The aim is to find the pressure at which Ti (hcp) has a shortest interatomic distance of 2.658 Å, to within 0.008 Å. Calculations were carried out with LDA in the unnamed plane-wave code. The available settings are limited to -2, -1, 0, 0.9, 2.1, 4.5, 9, 15, 22.5 and 30 GPa.

A first calculation at 0 GPa gives a value of 2.806 Å.

So far the value is too high. It is known that pressure usually brings the atoms closer together. The search therefore continues with 2.1 GPa, and the result is 2.791 Å.

According to a straight line through the last two values, the target should be met at roughly 20.72 GPa. The run at 22.5 GPa, the nearest setting available, gives 2.685 Å.

From a linear estimate based on the last two runs, about 27.70 GPa is expected to give the target. The calculation is therefore run at 30 GPa and returns 2.657 Å.

This result is close enough to the target, within the stated tolerance, and the search ends at this point.